The question is at which biaxial strain in the (001) plane the density of TiTaAl6 (Cmmm) reaches 5.390 g/cm³, within 0.010 g/cm³. Calculations with PBEsol in VASP answer it. Calculations can be performed at -3, -2, -1 and 0 % and at no other setting.

A first run at 0 % gives 5.201 g/cm³.
Status: the value is too low. Known relation: stretching a crystal usually lowers its density. Next setting: −2 %. Result: 5.387 g/cm³.
The tolerance is met. The search concludes with two runs in total.